The exercise asked which of 10 crystals that contain scandium had a Young's modulus of 39.2 GPa, within 5.0 GPa. The Young's modulus was calculated with MACE-MPA-0 in MACE 0.3.16, one candidate at a time.

The table below lists the volume per atom of each candidate, taken from earlier calculations.

```
candidate   structure  volume per atom (Å³)
Sr2ScTaO6      P4/mmm                  13.7
Sc2GaInSe6      P-6m2                  26.2
Sc2AlGaN4        P3m1                  12.8
LaSc2S4Br      P4/mmm                  30.1
Sc2GaN3         P-6m2                  12.8
ScGa2BiO6          R3                  11.8
Sc2AlSi2         Immm                  17.5
Sc2FeBiO6          R3                  12.8
ScVAl2           Pmmm                  16.6
ScZrAg3Hg3         Pm                  20.4
```

Among crystals that contain scandium, earlier results showed that the Young's modulus was mostly lower where the volume per atom was larger. The search followed this trend. A first run was made for Sc2AlGaN4, giving 155.0 GPa. The last value exceeded the target, so ScZrAg3Hg3, with its larger volume per atom of 20.4 Å³, was calculated next, giving 64.5 GPa. Being too high, the result led to the choice of Sc2GaInSe6, a crystal with a larger volume per atom of 26.2 Å³, which yielded 35.8 GPa. With the value inside the tolerance around the target of 39.2 GPa, this crystal was the answer, found after three runs.